Matching a wanted effective hole mass within crystals of three elements

This section looks for an effective hole mass of 0.58 mₑ, within 0.07 mₑ, among 10 crystals of three elements. We compute the effective hole mass of each candidate separately, with HSE06 in the unnamed code. For each candidate, the minimum direct gap is known from earlier work. The table collects these results.

```
candidate  structure  minimum direct gap (eV)
CaCu2Te2       P-3m1                     2.18
Ba4SrO5         I4/m                     3.47
W2SO5           P4mm                     1.83
NaInS2         I-42d                     3.09
MgNb2O6         C2/m                     5.63
ZrZnN2          P3m1                     3.96
Ga3In2P5         R3m                     1.64
YTaO4           P2/c                     6.17
ScInS2      P6_3/mmc                     2.20
CaCu2Se2       P-3m1                     1.83
```

In earlier results for crystals of three elements, the minimum direct gap and the effective hole mass mostly rise together. A larger minimum direct gap thus points to a larger effective hole mass. This guides the choice. The search begins with NaInS2, which gives an effective hole mass of 0.73 mₑ. Since the result is too high, CaCu2Te2 comes next. Its minimum direct gap of 2.18 eV is smaller. The calculation gives 0.26 mₑ. The result is too low. We turn to a larger minimum direct gap and choose ScInS2 (2.20 eV). It yields 0.29 mₑ. No crystal was found. The window for the minimum direct gap was 2.20 eV to 3.09 eV. This window follows from the data and from the rule behind the search. None of the untried candidates falls inside it. The closest result was 0.73 mₑ, for NaInS2.